On the pressure needed for a given width of the top valence band in MoS2 (3R-MoS2 type)

For MoS2 (3R-MoS2 type), the aim is a width of the top valence band of 2.01 eV, within 0.03 eV, and the pressure needed for it is sought through calculations with r2SCAN+rVV10 in the unnamed code. Runs could be performed at -1, 0, 0.3, 0.7, 1.5, 3, 5, 7.5 and 10 GPa and at no other settings.

To begin with, a run at 0 GPa gives 1.81 eV. This is too low, and one run does not show which way to go, so a second run is made at 0.7 GPa. It gives 1.86 eV. Drawing a straight line through the last two results puts the target near 2.80 GPa, so the next run is at 3 GPa, the closest setting available. It gives 2.00 eV. The result falls within the tolerance, which concluded the search.